Suppose we need the shortest interatomic distance of AlRu (CsCl type) to be 2.539 Å, to within 0.003 Å. At which biaxial strain in the plane normal to [111] does that happen? Calculations with r2SCAN in the unnamed plane-wave code can tell us. Before you choose, check which settings are available. The calculations exist only for -2.5, -2.08, -1.67 and 0 %.

Our first try is at 0 %, and it gives 2.583 Å.

So far the value is too high. Since stretching a crystal usually moves its atoms apart, the next setting should lie on the side this points to, so we try -2.08 %. It gives 2.540 Å.

Since this lies within the tolerance, no further runs are needed.